The aim was to find the biaxial strain in the (0001) plane for which the elastic constant C11 of HfSiC2 (P3m1) equals 305.7 GPa to within 2.0 GPa. To this end, PBEsol calculations were run with Quantum ESPRESSO 7.5. The accessible settings are restricted to -1.6, -0.8, 0, +0.8 and +1.6 %, and no runs are possible at any other value.

The search was started at 0 %. The result was 284.6 GPa. The first value lies below the target. To establish which way to proceed, a second run was carried out at −0.8 %. The result was 294.2 GPa. According to a straight line through the last two runs, the target lies at about −1.76 %. The closest setting available, −1.6 %, gave 304.7 GPa. The target of 305.7 GPa is thus met within the tolerance, and the search is ended after three runs.